The question was at which biaxial strain in the (001) plane the minimum direct gap of GeSnO4 (Pmn2_1) would be 2.467 eV, with a tolerance of 0.020 eV. It was answered by runs with HSE06@PBE in GPAW. The geometries used here came from an earlier relaxation with PBE. At no setting other than -2.4, -1.6, -0.8 and 0 % was a run possible.

At 0 %, the starting point, the result was 2.366 eV. The value from the first run was too low, and that run had already used a setting at the limit of the range. This left settings on one side only. The run with -1.6 % gave 2.578 eV. A straight line through the last two runs reached the target at about -0.76 %. The nearest available setting, -0.8 %, gave 2.477 eV. The target of 2.467 eV was thereby met within the tolerance, and the search ended after three runs.

The runs described above are listed below in the order in which they were made.

| strain (%) | minimum direct gap (eV) |
|---|---|
| 0 | 2.366 |
| -1.6 | 2.578 |
| -0.8 | 2.477 |